We look for a crystal with a work function of 5.68 eV, within 0.04 eV, among 12 films that contain arsenic. Each candidate is calculated separately with r2SCAN, using VASP. The table below gives the mean nearest-neighbour distance of each candidate, taken from earlier calculations.

| candidate | crystal structure | film | mean nearest-neighbour distance (Å) |
|---|---|---|---|
| LaAsTe(010) | Pnma | 6.2 Å | 2.9063 |
| AlAs(001) | rock salt | 5.2 Å | 2.5136 |
| SbAs(11-20) | R3m | 18.3 Å | 2.6473 |
| TaAs2(100) | C2/m | 8.1 Å | 2.6082 |
| In3As2N(100) | I-4m2 | 6.1 Å | 2.3920 |
| In3AsP2(100) | I4/mmm | 5.9 Å | 2.7131 |
| ZnAsS(010) | Pnma | 5.5 Å | 2.3342 |
| PdPtAs4(100) | P-1 | 16.7 Å | 2.4259 |
| TaSiAs(100) | P4/nmm | 10.4 Å | 2.5749 |
| CaBAs(010) | C2/m | 3.6 Å | 2.1927 |
| BAs(110) | zinc blende | 5.1 Å | 2.0434 |
| SrAl2GaAs(11-20) | P3m1 | 6.4 Å | 2.6573 |

Previous work on films that contain arsenic indicates that a larger mean nearest-neighbour distance usually accompanies a smaller work function. This relation helps decide which candidate to try next.

For CaBAs(010), the first candidate, the result is 4.77 eV. The result lies below the target, so the next choice is BAs(110), with a smaller mean nearest-neighbour distance of 2.0434 Å. This gives 5.70 eV. That value is close enough to the target of 5.68 eV, so this crystal is the one sought.